# A screen of sheets that contain tungsten by ionisation energy

The candidates are 10 sheets that contain tungsten, and the target is an ionisation energy of 4.2 eV, within 0.1 eV. Calculations with LDA in SIESTA 5.4.2 treat them one at a time. Before these calculations, the geometries were relaxed with PBE+D3(BJ).

Values of the band gap, known from earlier calculations, are given for each candidate in the table below.

```
candidate          form  band gap (eV)
WMo2Se6    single layer            1.6
W2Se3S     single layer            1.7
W3MoS8     single layer            1.9
WMoS4      single layer            1.8
WSe2           4 layers            1.0
WMoSe4         3 layers            1.0
WMoO4      single layer            1.1
WMoTe2Se2  single layer            1.3
W5Se4S6    single layer            1.8
WTeSe          4 layers            0.6
```

The choice is guided by earlier results for sheets that contain tungsten: in these, a larger band gap mostly comes with a higher ionisation energy.

1. For WMoO4, the first candidate, the result is 6.7 eV.
2. A value that is too high calls for a smaller band gap, so WTeSe, whose band gap is 0.6 eV, is calculated next, giving 4.3 eV.

This is the crystal sought, and the search ends.